Among 13 crystals that contain indium, we look for a formation energy of −0.54 eV/atom, within 0.05 eV/atom. Calculations with MACE-MPA-0+D3(BJ) in MACE 0.3.16 handle one candidate at a time.

Previous work has computed the mean nearest-neighbour distance for each candidate. The table collects these values.

| candidate | structure | mean nearest-neighbour distance (Å) |
|---|---|---|
| AlInSeS | Pm | 2.474 |
| GaIn5P6 | Pm | 2.498 |
| In4SbAs2P | P3m1 | 2.637 |
| YSc2Al2InN6 | C2 | 2.116 |
| ScAl2InS6 | Cm | 2.355 |
| Al2GaIn2P5 | Pm | 2.405 |
| GaInSeS | P3m1 | 2.515 |
| AlIn3Bi4 | P3m1 | 2.846 |
| AlInS3 | R32 | 2.441 |
| Zn2AlGaIn2O8 | R3m | 1.977 |
| In8Se5S3 | P3m1 | 2.613 |
| Sc2AlIn2N5 | C2/m | 2.172 |
| Y2AlGa2InN6 | P1 | 1.990 |

Past calculations on crystals that contain indium point to a trend. A larger mean nearest-neighbour distance mostly comes with a higher formation energy. This guides the choice of candidates.

The first candidate is YSc2Al2InN6. Its formation energy comes out at −1.33 eV/atom.

That is too low, so the next candidate should have a larger mean nearest-neighbour distance. The choice is AlInSeS, whose mean nearest-neighbour distance is 2.474 Å. It gives −0.64 eV/atom.

The last two results define a straight line. It reaches the target at a mean nearest-neighbour distance of roughly 2.526 Å. GaInSeS, at 2.515 Å, is the nearest candidate left, and it gives −0.57 eV/atom.

That result is close enough to the target of −0.54 eV/atom. The search ends with this crystal.